Searching crystals that contain bromine for a specified Young's modulus

The task is to find which of 10 crystals that contain bromine has a Young's modulus of 23.4 GPa, within 0.5 GPa. The Young's modulus is calculated for one candidate at a time with optB88-vdW in CP2K. For each candidate, the mean nearest-neighbour distance from earlier calculations is given in the following table.

| candidate | mean nearest-neighbour distance (Å) |
|---|---|
| SnIBr (P3m1) | 3.127 |
| Rb4I3Br (Pm-3m) | 3.622 |
| BaIBr (P3m1) | 3.315 |
| AuBr (P4_2/ncm) | 2.534 |
| SrIBr (P3m1) | 3.150 |
| Ge3I4Br2 (P-3m1) | 3.011 |
| Ca2AsBr (P-6m2) | 2.934 |
| InSnPBr (R3m) | 2.892 |
| Rb4IBr3 (Pm-3m) | 3.511 |
| GeIBr (P3m1) | 2.937 |

Earlier results for crystals that contain bromine show that those with a larger mean nearest-neighbour distance mostly have a lower Young's modulus. This guides the choice of candidates.

Starting with BaIBr, the calculated Young's modulus is 14.0 GPa. The result is too low. The next candidate therefore has a smaller mean nearest-neighbour distance: Ca2AsBr, at 2.934 Å, which gives 28.0 GPa. The last two results, taken on a straight line, reach the target at a mean nearest-neighbour distance of approximately 3.059 Å. The candidate closest to this value is Ge3I4Br2 (3.011 Å), for which the result is 23.5 GPa. The value is within the tolerance of the target, so this is the crystal that was looked for, and three runs were needed.